The objective is a density of 2.06 g/cm³ for TiSi3O8 (R3m), to within 0.01 g/cm³, by adjusting the strain along [1-100] under uniaxial stress. Each run is a PET-OMat-S calculation in UPET. Calculations are available only at the following settings: -4.5, -3, -1.5 and 0 %.

A first calculation at 0 % yields 1.89 g/cm³.

At this stage the result is too low. It is known that stretching a crystal usually lowers its density. The search therefore moves to -3 %, where the value is 2.03 g/cm³.

The last step went in the right direction but not far enough. The next run, at -4.5 %, gives 2.06 g/cm³.

This meets the tolerance, and the search is complete after three runs.